**Finding the biaxial strain in the (0001) plane that gives Pt4Se5S3 (P3m1) a chosen strain normal to the plane**

The aim is to find the biaxial strain in the (0001) plane that brings the strain normal to the plane of Pt4Se5S3 (P3m1) to 6.35 % within 0.50 %. We calculate this with rev-vdW-DF2 in VASP 6.6.1. We compute this quantity only at -2.4, -1.2, +1.2 and +2.4 %.

At +1.2 %, the calculation yields -2.13 %. The value so far is too low. Since a crystal that is stretched in a plane usually gets thinner across it, the next run uses -2.4 %, which gives 6.28 %. This result lies within the tolerance, and the search ends.